I look for a transverse speed of sound of 4.79 km/s, within 0.07 km/s, among 11 crystals that contain indium. The calculations are done with PET-MAD-S 1.6 in UPET, one crystal at a time. The table below lists the mean atomic mass of each candidate, which is already known.

| candidate | structure | mean atomic mass (u) |
|---|---|---|
| Al2GaInSb4 | Amm2 | 91 |
| Cs2InAgClF5 | I4mm | 62 |
| GaIn3Tl4C6 | Pm | 93 |
| ScInN2 | P-4m2 | 47 |
| Sc6AlIn3N10 | Pm | 39 |
| YInN2 | R-3m | 58 |
| GaIn3Sb2P2 | Fmm2 | 90 |
| InSe | rock salt | 97 |
| In3SbAsP | Imm2 | 95 |
| AlGa2In3N6 | Cm | 50 |
| In5SbAs2P2 | I-4m2 | 91 |

Earlier results tell me that, for crystals that contain indium, the transverse speed of sound mostly goes down when the mean atomic mass goes up. This guides which candidate I try next. Starting with YInN2, I get 3.45 km/s. Since the value lies below the target, I choose a crystal with a lower mean atomic mass. This is ScInN2 (47 u), which gives 3.09 km/s. With ScInN2 the value went the wrong way, contrary to the rule of thumb. Clearly the mean atomic mass does not decide everything, and the search continues. Since the value lies below the target, I choose a crystal with a lower mean atomic mass. This is Sc6AlIn3N10 (39 u), which gives 4.79 km/s. That is within the tolerance, so this is the crystal I was looking for.